Our target is a Young's modulus of 278.2 GPa, within 8.0 GPa, among 9 crystals of space group Cm. Candidates are calculated one at a time with PET-MAD-S 1.6 in UPET. Each candidate's volume per atom is already available from earlier calculations, and we list these values here.

\begin{tabular}{lr}
\hline
candidate & volume per atom (Å³) \\
\hline
RbKY2Cd2As4 & 27.224 \\
Al2In4SbP5 & 25.229 \\
ZrWN & 13.734 \\
Al4SbAs2P & 23.832 \\
Al2Ga4SbAs3P2 & 22.941 \\
Ba2Ti2N3F3 & 14.464 \\
Zr2WMo3N6 & 10.860 \\
ZrHf & 23.054 \\
AlIn5AsPN4 & 17.689 \\
\hline
\end{tabular}

For crystals of space group Cm, earlier results indicate that the Young's modulus is mostly lower where the volume per atom is larger. We rely on this when choosing candidates.

The search starts with Al4SbAs2P, which gives 94.1 GPa. To bring the result up, we pick a crystal with a smaller volume per atom, namely ZrWN (13.734 Å³), and obtain 282.5 GPa. This is within the tolerance of the target value, so this crystal is the one we were looking for, found after two runs.